## Finding the pressure at which TlBiS2 (R-3m) reaches a target lattice parameter a

This section seeks the pressure that brings the lattice parameter a of TlBiS2 (R-3m) to 4.1088 Å, within 0.0060 Å. The calculations are done with PBEsol in SIESTA. Within this work, runs are possible at 0, 2, 4 and 6 GPa and at no other settings.

Starting at 6 GPa, the calculation gives 3.9975 Å. It is known that pressure usually shortens the lattice parameters. With the present value too low, the next run therefore uses 4 GPa, which yields 4.0318 Å. Linear estimation from the last two runs gives about -0.5 GPa. Of the available settings, 0 GPa lies nearest, and it yields 4.1117 Å. Since this result is close enough to the target of 4.1088 Å, the search ends.